Target: a density of 8.716 g/cm³ for HfGeO4 (I4_1/a), within 0.060 g/cm³. Calculations with LAK in VASP 6.6.1 search over pressure. Available settings for runs: 0, 5, 10 and 20 GPa, and none in between.

At 0 GPa, the result is 8.255 g/cm³. So far the result is too low, and pressure raises the density. The search therefore moves to 10 GPa: 8.591 g/cm³. The last step went the right way but not far enough. At 20 GPa, further on, the result is 8.887 g/cm³. The search ends without a match. The target of 8.716 g/cm³ falls between the results for 10 GPa and 20 GPa, both outside tolerance. 10 GPa comes closest with 8.591 g/cm³, and linear interpolation puts the target at about 14.2 GPa.

Table of runs, in order of execution:

```
pressure (GPa),density (g/cm³)
0,8.255
10,8.591
20,8.887
```